We sought the thickness of a film with (10-10) faces at which the band gap of InAs (wurtzite) reaches 0.286 eV, within 0.030 eV, using PBEsol calculations in GPAW. Within this study, runs can be made at 7.5, 11.2, 14.9 and 18.7 Å and at no other setting.

Starting from 14.9 Å, we obtain 0.409 eV. The value exceeds the target, and with a single run the direction is unknown. At 11.2 Å, a second calculation gives 0.582 eV. That step moved away from the target. Reversing direction to 18.7 Å yields 0.294 eV. The result agrees with the target of 0.286 eV within the tolerance, so the search stopped here.

In the following table, the runs are collected in the order in which they were carried out.

| thickness (Å) | band gap (eV) |
|---|---|
| 14.9 | 0.409 |
| 11.2 | 0.582 |
| 18.7 | 0.294 |